At what biaxial strain in the (100) plane does TiO2 (I4_1/amd) reach a mean nearest-neighbour distance of 1.9380 Å, to within 0.0003 Å? I run r2SCAN calculations in VASP to answer that. Keep in mind that the setup allows -1.6, -0.8, 0, +0.8 and +1.6 % and nothing else.

Starting at 0 %, I get a value of 1.9368 Å. The value so far is too low. Since stretching a crystal usually moves its atoms apart, I move to +1.6 %, which gives 1.9381 Å. That is within the tolerance, and the search stops here. Interpolating between the runs, exactly 1.9380 Å would come at about +1.477 %.